Among 12 crystals that contain arsenic, we seek a crystal whose effective electron mass equals 0.05 mₑ to within 0.01 mₑ. Candidates are calculated one after the other with PBE, using GPAW 26.7.0. Structural relaxation preceded the calculations and was carried out with PBEsol. The minimum direct gap of each candidate is known from earlier calculations and is listed in the following table.

| candidate | structure | minimum direct gap (eV) |
|---|---|---|
| Al3InSb2As2 | Pmm2 | 0.450 |
| AlAgAs2P2 | C2 | 1.250 |
| Ga4InAs5 | I-4 | 0.342 |
| AlInAsP | Pmm2 | 1.107 |
| Al8SbAs6P | Pmm2 | 0.997 |
| AlInAs2 | P-4m2 | 0.718 |
| Ga3AsP2 | I-4m2 | 1.410 |
| Al6SbAs2P3 | C2 | 1.170 |
| MgAs2O6 | P4_2/mnm | 0.738 |
| AlGaInAs3 | Cm | 0.622 |
| Ga5As3P2 | Imm2 | 1.037 |
| Al3SbAs2 | Imm2 | 1.090 |

Within crystals that contain arsenic, those with a larger minimum direct gap have in earlier results mostly shown a larger effective electron mass. The next candidate is chosen with this in mind.

1. The search begins with Ga4InAs5. Its effective electron mass is 0.02 mₑ.
2. Being below the target, the result points to a crystal with a larger minimum direct gap. For AlGaInAs3, with 0.622 eV, the calculation gives 0.05 mₑ.

The crystal sought has thereby been found, after two runs in total.